Among 13 crystals of space group R-3m, we look for one whose density comes to 2.8 g/cm³ within 0.2 g/cm³, calculating the density with PBE in VASP for one candidate after another.

What is known in advance is the mean atomic mass of each candidate, set out below.

```json
[
  {"candidate": "Zn3Se2", "mean atomic mass (u)": 70.8},
  {"candidate": "Al2Cu3", "mean atomic mass (u)": 48.9},
  {"candidate": "Y2ScAs3", "mean atomic mass (u)": 74.6},
  {"candidate": "TiSn5", "mean atomic mass (u)": 106.9},
  {"candidate": "SrW", "mean atomic mass (u)": 135.7},
  {"candidate": "Cd5Se", "mean atomic mass (u)": 106.8},
  {"candidate": "Li3ZrN2", "mean atomic mass (u)": 23.3},
  {"candidate": "CsLaGe", "mean atomic mass (u)": 114.8},
  {"candidate": "Ti3Al", "mean atomic mass (u)": 42.6},
  {"candidate": "Sb2Te2O3", "mean atomic mass (u)": 78.1},
  {"candidate": "Zr2WGe2", "mean atomic mass (u)": 102.3},
  {"candidate": "SrCaTe2", "mean atomic mass (u)": 95.7},
  {"candidate": "K2IBr", "mean atomic mass (u)": 71.2}
]
```

Among crystals of space group R-3m, a higher mean atomic mass has mostly gone together with a higher density in earlier results. The search makes use of this tendency.

Taking CsLaGe as the first candidate, we obtain a density of 4.7 g/cm³.

To bring the result down, a crystal with a lower mean atomic mass is chosen, namely SrCaTe2 at 95.7 u, and it yields 4.5 g/cm³.

Being too high, this points towards a lower mean atomic mass. The candidate Zn3Se2, with a mean atomic mass of 70.8 u, gives 6.0 g/cm³.

Contrary to the rule of thumb, Zn3Se2 takes the result further from the target, which shows that the mean atomic mass is not the only factor at work. We continue the search all the same. Since the result exceeds the target, we turn to a lower mean atomic mass and take Ti3Al, with 42.6 u, which gives 4.3 g/cm³.

The value is above the target, and the next candidate is therefore Li3ZrN2, whose mean atomic mass of 23.3 u is lower. Its result is 2.7 g/cm³.

With this value inside the tolerance, the crystal in question has been found.